I search for the biaxial strain in the (001) plane at which the minimum direct gap of GaAlN2 (P-4m2) comes to 2.829 eV, accepting a deviation of 0.006 eV. Each run is a PBE calculation in FLEUR. Before these calculations, I relaxed the crystal structures with PBEsol. Only the following settings can be computed: 0, +0.8, +1.6 and +2.4 %.

Starting at +1.6 %, I get 2.786 eV. Since the result is too low and a single run shows no direction, I add a run at 0 %. It yields 2.849 eV.

I draw a straight line through the last two results. It meets the target near +0.51 %, so I run at +0.8 %, the closest setting, and get 2.818 eV. No setting meets the tolerance. 0 % and +0.8 % are neighbours and bracket the target of 2.829 eV, yet both miss it. I take +0.8 % as the closest, with 2.818 eV, and note that linear interpolation puts the target at about +0.52 %.